The biaxial strain in the (001) plane at which the maximum atomic spin moment of Ta2CrC3 (Immm) reaches 2.41 μB, within 0.01 μB, was determined from PBE calculations performed with CP2K. The crystal structures had been relaxed beforehand with PBEsol. The available settings are restricted to -2, -1, 0, +1 and +2 %.

The search was started at 0 %, where 2.44 μB was found. A second run at −1 % was made to determine the direction, since the first value was too high. It yielded 2.42 μB. This result agrees with the target within the tolerance, so that no further runs were required.